Finding the share of Sn replaced by Si at which GeSn (Fmmm) has the lattice parameter c we want

Which share of Sn replaced by Si brings the lattice parameter c of GeSn (Fmmm) to 10.665 Å? We accept anything within 0.050 Å. To find out, we run MACE-MPA-0 in MACE 0.3.16. Nothing between the listed points is computed. The available settings are 0, 25, 50, 75 and 100 %.

The search begins at 100 %, which gives 9.694 Å.

At the extreme setting used first, the computed value is too low. The remaining settings lie on a single side, and 50 % is taken next. It gives 10.633 Å. That result falls inside the tolerance. The search ends here, with two runs in total.